**Determination of the biaxial strain in the (0001) plane at which YIn2BiO6 (P-3m1) attains a given minimum direct gap**

The minimum direct gap of YIn2BiO6 (P-3m1) is to be brought to 3.484 eV, with a tolerance of 0.005 eV, by varying the biaxial strain in the (0001) plane. All values are obtained from mBJ calculations in VASP 6.6.1. All structures used here had been relaxed beforehand, with PBEsol. Only a limited set of settings is available for the calculations, namely 0, +1.5, +3 and +4.5 %.

The search is begun at 0 %, where 3.522 eV is found.

At the first setting, which lies at one end of those available, the value is too high. It follows that the next candidate is +1.5 %. This run gives 3.482 eV.

The result agrees with the target within the tolerance, so the search is stopped after two runs.